The task is to determine the biaxial strain in the (001) plane at which the volume per atom of Ba2GeSnO6 (P4/mmm) reaches 13.40 Å³, within 0.04 Å³. This is addressed by calculations with rSCAN in VASP 6.6.1. Only the following settings can be evaluated: -1.2, 0, +1.2 and +2.4 %.

A first calculation at 0 % yields 13.06 Å³.

With the result too low, the next setting is chosen on the side indicated by physics: stretching a crystal usually gives it more volume. The run at +2.4 % returns 13.48 Å³.

The target falls between the runs at 0 % and +2.4 %. The next run is therefore placed at +1.2 % and gives 13.27 Å³.

Although the results for +1.2 % and +2.4 % enclose the target of 13.40 Å³, neither lies within the tolerance, and no setting between them is available. The closest result is 13.48 Å³, obtained with +2.4 %. A linear estimate puts the required setting at about +1.9 %.

A summary of the runs, arranged in the order in which they were made, is given in the following table.

| strain (%) | volume per atom (Å³) |
|---|---|
| 0 | 13.06 |
| 2.4 | 13.48 |
| 1.2 | 13.27 |